Here we search 13 crystals of space group Pm for one with a band gap of 0.5 eV, with a tolerance of 0.1 eV. Each step is a PBEsol calculation in GPAW 26.7.0 for a single candidate. The geometry of each crystal comes from an earlier relaxation with r2SCAN, a separate method.

Before starting, it helps to list what we already know: the mean atomic mass of every candidate.

```
candidate      mean atomic mass (u)
Al3In5Sb5P3                    84.8
Mg3Zn2CdO6                     34.3
HfSi2GeO8                      36.3
ZrSi2GeO8                      29.0
TaWMo2As2P2                    96.1
Al3InN4                        31.5
B12Bi2SbAs3P6                  45.0
TiSi2GeO8                      25.4
Al5GaSb4As2                    70.1
B12BiSb2As3P6                  41.4
ZrHfTiRuN4                     59.3
Li2YSbTe3Se                    85.8
Zr2HfTiSi4                     65.1
```

When we look at earlier results for crystals of space group Pm, a higher mean atomic mass tends to go with a smaller band gap. That gives us a sensible way to choose.

We start with ZrSi2GeO8. The calculation gives 1.2 eV. To bring the value down toward the target, we try ZrHfTiRuN4, with a higher mean atomic mass of 59.3 u. The result is 0.0 eV. If the mean atomic mass and the result were linked by a straight line, the target would sit at about 46.7 u. We choose B12Bi2SbAs3P6, whose mean atomic mass of 45.0 u is closest, and get 0.2 eV. Since the value falls short, we look for a lower mean atomic mass. Mg3Zn2CdO6 has 34.3 u, and its result is 1.2 eV. From a linear estimate through the last two points, the target lay near a mean atomic mass of 41.8 u. The nearest candidate left was B12BiSb2As3P6, with 41.4 u. Its result was 0.5 eV. We are now close enough to the target of 0.5 eV, and this crystal is the one we wanted.